## The shear modulus of crystals of three elements and the search for a prescribed value

The aim is to identify, among 11 crystals of three elements, one with a shear modulus of 27 GPa within 4 GPa. The candidates are calculated one after the other with PET-OMat-S in UPET. The mean nearest-neighbour distance of each candidate is known from earlier calculations and is listed in the table below.

```
candidate        mean nearest-neighbour distance (Å)
TiIrSi2 (Pmmm)                                2.6522
Nb2Ru3N5 (R-3m)                               2.1338
Ni2PdPt (P4mm)                                2.5321
MgZnO2 (P-4m2)                                1.9954
Cr6GeSn (P-6m2)                               2.4835
SrY2Si2 (P4mm)                                2.8700
FeCoB2 (Pmn2_1)                               1.9639
Ti6CN5 (C2/m)                                 2.1213
Co3PtSi4 (Pm)                                 2.3010
CoNiSn8 (C222)                                2.7098
Nb3GeN (Cmcm)                                 2.2795
```

The choice is guided by a trend seen in earlier results for crystals of three elements: among them, a larger mean nearest-neighbour distance mostly goes with a lower shear modulus.

For the first candidate, Co3PtSi4, the calculation gives 83 GPa.

The value is too high. The next candidate is therefore TiIrSi2, whose mean nearest-neighbour distance is larger, at 2.6522 Å, and for which 34 GPa is obtained.

From a straight line through the two most recent results, a mean nearest-neighbour distance of about 2.7024 Å is expected to meet the target. The next candidate is CoNiSn8, whose mean nearest-neighbour distance of 2.7098 Å comes closest, and the result is 29 GPa.

With this, the crystal that was sought has been found.